Which of 8 crystals of four elements has a minimum optical phonon frequency of 81 cm⁻¹, within 2 cm⁻¹? Candidates are calculated one by one, using PBE in VASP. Values of bulk modulus from earlier calculations are available for all candidates and are given here.

```
candidate	structure	bulk modulus (GPa)
MgScGaO4	R3m	155.92
LiPdClO6	P312	71.99
AlNiAgPt	P4mm	146.00
Si2Ge3SnN8	Pm	167.48
SnPb2SeS2	P3m1	41.31
BaCeO2F2	R3m	89.31
Li2CdSiS4	I-4	40.14
Al2GaSbAs2	P3m1	56.62
```

The selection draws on earlier results for crystals of four elements, in which a higher bulk modulus has mostly been accompanied by a higher minimum optical phonon frequency. First candidate: SnPb2SeS2, giving a minimum optical phonon frequency of 11 cm⁻¹. This is below the target, so a crystal with a higher bulk modulus was chosen next: AlNiAgPt, whose bulk modulus is 146.00 GPa. It gives 99 cm⁻¹. The value exceeds the target. We therefore moved to BaCeO2F2, whose bulk modulus is lower at 89.31 GPa, and obtained 82 cm⁻¹. The result lies within tolerance of the target of 81 cm⁻¹, so the search closes with this crystal.